I want to find the number of layers at which MgBr2 (CdI2 type) has an electron affinity of 2.330 eV, to within 0.020 eV. The runs use PBE+D3 in SIESTA 5.4.2. Runs are possible only at the following settings: 1, 2, 3 and 4 layers.

Starting at 3 layers, the calculation gives 2.436 eV. Too high so far. Since a single run gives no direction, a second one follows at 2 layers, with 2.333 eV. This lies within the tolerance of the target, so the search ends here.